### A search of crystals that contain zirconium for a specified elastic constant C44

Among 11 crystals that contain zirconium, we look for an elastic constant C44 of 44.2 GPa, within 1.0 GPa, by computing one candidate at a time with CHGNet 0.3.0 in the chgnet package. For each candidate, the volume per atom is known from earlier calculations, as the following table shows.

<table>
<tr><th>candidate</th><th>structure</th><th>volume per atom (Å³)</th></tr>
<tr><td>ZrHfGeO6</td><td>P3m1</td><td>10.602</td></tr>
<tr><td>ZrN</td><td>rock salt</td><td>12.284</td></tr>
<tr><td>BaZrFe2O6</td><td>R3</td><td>12.993</td></tr>
<tr><td>ZrSO</td><td>P2_13</td><td>16.050</td></tr>
<tr><td>Ba2ZrO4</td><td>I4/mmm</td><td>17.573</td></tr>
<tr><td>SrZrO3</td><td>cubic perovskite</td><td>14.796</td></tr>
<tr><td>Sr2ZrMnO6</td><td>P4/mmm</td><td>13.333</td></tr>
<tr><td>ZrTiCoNiO6</td><td>R3</td><td>11.143</td></tr>
<tr><td>ZrV</td><td>CsCl type</td><td>18.421</td></tr>
<tr><td>ZrAu2</td><td>I4/mmm</td><td>19.369</td></tr>
<tr><td>MgZr3</td><td>Cu3Au type</td><td>22.560</td></tr>
</table>

The choice of candidates follows a trend seen in earlier results for crystals that contain zirconium. In these, a larger volume per atom usually comes with a lower elastic constant C44. The first candidate is ZrHfGeO6, whose elastic constant C44 comes out at 145.1 GPa. A larger volume per atom should lower the result, so we calculate ZrAu2, with 19.369 Å³, and find 2.9 GPa. A linear estimate from the last two results places the target near a volume per atom of 16.823 Å³. The nearest remaining candidate, Ba2ZrO4 with 17.573 Å³, yields 34.7 GPa. A straight line through the last two results puts the target at a volume per atom of about 17.036 Å³. Of the remaining candidates, ZrSO comes closest (16.050 Å³) and gives 27.1 GPa. With ZrSO, the value moves the wrong way, which shows that factors besides the volume per atom matter. We proceed with further candidates. To bring the value up, we move to SrZrO3, which has a smaller volume per atom (14.796 Å³). Its result is 44.7 GPa. The value matches the target of 44.2 GPa within the tolerance, so this crystal ends the search after five runs.